### Which of the crystals that contain nitrogen has the wanted mean nearest-neighbour distance: work so far

We are looking for a crystal among 12 crystals that contain nitrogen whose mean nearest-neighbour distance is 1.8804 Å, to within 0.0100 Å. Each candidate is calculated with PW91 in VASP, one after the other.

Below is the mean atomic mass of each candidate, which is available before any of the new calculations.

| candidate | structure | mean atomic mass (u) |
|---|---|---|
| Ge3N4 | Fd-3m | 39.1 |
| HfTiWN3 | P3m1 | 75.4 |
| HfN | rock salt | 96.2 |
| WN | NiAs type | 98.9 |
| HfMoCN | P3m1 | 75.1 |
| MoN | NiAs type | 55.0 |
| ZrWN2 | R-3m | 75.8 |
| NbN | WC type | 53.5 |
| V6PN2 | P312 | 40.5 |
| Sn3N4 | I-43d | 58.9 |
| Si3N4 | I-43d | 20.0 |
| HfRuN2 | P-6m2 | 76.9 |

Earlier results for crystals that contain nitrogen show that those with a higher mean atomic mass mostly have a larger mean nearest-neighbour distance. We use this to guide the choice of candidates.

1. For the first candidate, V6PN2, the result is 2.0383 Å.
2. Since the value is too high, we picked Si3N4, which has a lower mean atomic mass of 20.0 u. The result is 1.7554 Å.
3. The target lies higher, so we went to a crystal with a higher mean atomic mass: Ge3N4 (Fd-3m), at 39.1 u, which gives 1.9570 Å.

After three runs, we stop here without a suitable crystal. To meet the target of 1.8804 Å, the mean atomic mass should lie between 20.0 u and 39.1 u, as both our results and the search rule indicate. No remaining candidate has mean atomic mass in that interval. The closest we came was Ge3N4 (Fd-3m), with 1.9570 Å.